Search among crystals that contain manganese for a target maximum zone-centre phonon frequency without LO shift

Question: which of 10 crystals that contain manganese has a maximum zone-centre phonon frequency without LO shift of 155.4 cm⁻¹, within 20.0 cm⁻¹? The maximum zone-centre phonon frequency without LO shift is calculated with PBEsol in VASP 6.6.1, one candidate at a time. Earlier calculations give the mean nearest-neighbour distance of each candidate:

```
candidate,structure,mean nearest-neighbour distance (Å)
MnAl3,Cu3Au type,2.70
Na2MnF6,Fm-3m,2.01
Mn4Se3S,P-43m,2.44
MnCo2Ge,Heusler,2.45
MnPd2Sb,Heusler,2.76
MnAlCo2,Heusler,2.44
CsKMnH6,F-43m,1.96
Mn2NiPt,P4/mmm,2.60
MnFe3,Pmm2,2.38
MnFeNiPd,P4mm,2.52
```

For crystals that contain manganese, earlier results indicate that the maximum zone-centre phonon frequency without LO shift is mostly lower where the mean nearest-neighbour distance is larger. The search uses this to decide which candidate to try.

MnFe3 is calculated first. It gives 323.3 cm⁻¹.

The result is above the target. Mn4Se3S has a larger mean nearest-neighbour distance (2.44 Å) and is tried next. It gives 283.1 cm⁻¹.

Linear estimate: a mean nearest-neighbour distance of about 2.63 Å. Nearest remaining candidate: Mn2NiPt, with 2.60 Å. Result: 279.6 cm⁻¹.

Too high. Next is a crystal with a larger mean nearest-neighbour distance, MnAl3 at 2.70 Å. Result: 385.0 cm⁻¹.

MnAl3 goes against the rule of thumb. Its result is further from the target. The mean nearest-neighbour distance alone does not decide. The search continues. A candidate with a larger mean nearest-neighbour distance should bring the value down. The next one is MnPd2Sb, whose mean nearest-neighbour distance is 2.76 Å, and it gives 164.5 cm⁻¹.

This crystal meets the target. Done.